The aim is to find a crystal among 14 crystals that contain chromium whose mean nearest-neighbour distance is 1.904 Å, accurate to 0.020 Å. Candidates are run one at a time with PBEsol in SIESTA. For every candidate, the mean atomic mass is known in advance and is listed below.

| candidate | structure | mean atomic mass (u) |
|---|---|---|
| ZrCrN2 | P-6m2 | 42.81 |
| CrBiO3 | R3c | 61.79 |
| MnCrN2F2 | Cmmm | 28.82 |
| Cr4AlCuS8 | F-43m | 39.64 |
| CrP | WC type | 41.48 |
| Cr2HgS4 | spinel | 61.83 |
| ZnCr2Ni | P4/mmm | 57.02 |
| CrNF | Cmmm | 28.33 |
| CrNi4 | I4/m | 57.35 |
| CrMoO6 | P4/mmm | 30.49 |
| CrOsO6 | P4/mbm | 42.28 |
| CrAg2O2 | P-3m1 | 59.95 |
| CrB2 | P6_3/mmc | 24.54 |
| MnCr2Co | P3m1 | 54.47 |

In earlier work on crystals that contain chromium, the mean nearest-neighbour distance has generally been larger where the mean atomic mass is higher, so we pick candidates with that in mind.

Starting with CrP, the result is 2.304 Å. The result is too high. Choosing a lower mean atomic mass, we take CrNF, whose mean atomic mass is 28.33 u, and get 1.907 Å. The result meets the target of 1.904 Å, so this is the crystal we wanted.